# Search for the share of N replaced by Ge that gives NbN (I4_1md) the wanted lattice parameter c

Here the question is at what share of N replaced by Ge the lattice parameter c of NbN (I4_1md) comes to 10.350 Å within 0.020 Å, and it is answered by LDA calculations run in Quantum ESPRESSO. Only the settings 0, 5.56, 10 and 25 % were accessible in the calculations.

Starting at 25 %, the calculation yields 10.765 Å.

The first run was made at one end of the available range, and its result was too high. Only settings on one side of it therefore remain, and the next run uses 10 %, which gives 10.401 Å.

Still short of the target, the search continues further on at 5.56 %, where the result is 10.307 Å.

The settings 5.56 % and 10 % are neighbours among those available, and the target of 10.350 Å lies between their results. Neither result is within the tolerance, however. The closer of the two is 5.56 %, with 10.307 Å, and a straight line between the two results reaches 10.350 Å at about 7.6 %.